We search among 12 crystals that contain cobalt for one with a formation energy of -0.566 eV/atom within 0.060 eV/atom, computing one candidate at a time with LDA in GPAW.

Earlier calculations give the mean nearest-neighbour distance for every candidate, as the following table shows.

\begin{tabular}{lr}
\hline
candidate & mean nearest-neighbour distance (Å) \\
\hline
CoCu (CsCl type) & 2.39 \\
FeCoPb2O6 (Fm-3m) & 2.03 \\
CoN (zinc blende) & 1.81 \\
TiCo2Bi (Heusler) & 2.62 \\
Ti3Co3Si2Ge (P-6) & 2.38 \\
NbAlCo2 (P4/mmm) & 2.48 \\
Co3Au3Sn2 (R3m) & 2.55 \\
YCoO3 (R-3c) & 1.94 \\
Al4CoIr (P4/mmm) & 2.45 \\
Co3Au (Cu3Au type) & 2.56 \\
CoPtRu2Si8 (P2/m) & 2.34 \\
Co3NiSi8 (Pm-3m) & 2.29 \\
\hline
\end{tabular}

Among crystals that contain cobalt, a larger mean nearest-neighbour distance mostly goes with a higher formation energy, according to earlier results. We use this to pick the next candidate. For CoCu, the first candidate, we obtain a formation energy of 0.272 eV/atom. To lower the result, we pick FeCoPb2O6, whose mean nearest-neighbour distance is smaller at 2.03 Å. The calculation gives -1.286 eV/atom. A straight line through the last two results puts the target at a mean nearest-neighbour distance of about 2.20 Å. Among the remaining candidates Co3NiSi8 comes nearest (2.29 Å), and it gives -0.597 eV/atom. This crystal matches the target of -0.566 eV/atom, and the search stops after three runs.